### Which of the crystals of space group Pmmn that contain oxygen has the wanted shear modulus

Which of 8 crystals of space group Pmmn that contain oxygen has a shear modulus of 55 GPa, within 1 GPa? The shear modulus is calculated for one candidate at a time. The calculations use PBEsol in the unnamed code.

Each candidate's formation energy comes from an earlier calculation. The table gathers these values.

```json
[
  {"candidate": "V2O5", "formation energy (eV/atom)": -2.32},
  {"candidate": "KV2O5", "formation energy (eV/atom)": -2.42},
  {"candidate": "Ag2SiO3", "formation energy (eV/atom)": -1.31},
  {"candidate": "Ag2GeO3", "formation energy (eV/atom)": -0.79},
  {"candidate": "Li2VAlO4", "formation energy (eV/atom)": -2.40},
  {"candidate": "ZrHfO4", "formation energy (eV/atom)": -3.51},
  {"candidate": "RbV2O5", "formation energy (eV/atom)": -2.41},
  {"candidate": "Ta2O5", "formation energy (eV/atom)": -2.88}
]
```

Earlier results cover crystals of space group Pmmn that contain oxygen. In them, the shear modulus is mostly lower where the formation energy is higher. This helps decide which candidate to try. First comes RbV2O5. Its result is 26 GPa. This lies below the target. A lower formation energy should help. ZrHfO4 is taken next, with a formation energy of −3.51 eV/atom. The result is 70 GPa. Use a straight line through the two latest results. It suggests a formation energy of about −3.13 eV/atom. The nearest candidate left is Ta2O5, at −2.88 eV/atom. It gives 59 GPa. A linear estimate from the last two results gives a formation energy of about −2.65 eV/atom. KV2O5 is nearest among those left. Its formation energy is −2.42 eV/atom, and it gives 29 GPa. The search ends here without a match. The results so far and the guiding rule place the wanted formation energy between −2.88 eV/atom and −2.42 eV/atom. No untried candidate falls in that range. The closest result came from Ta2O5, with 59 GPa.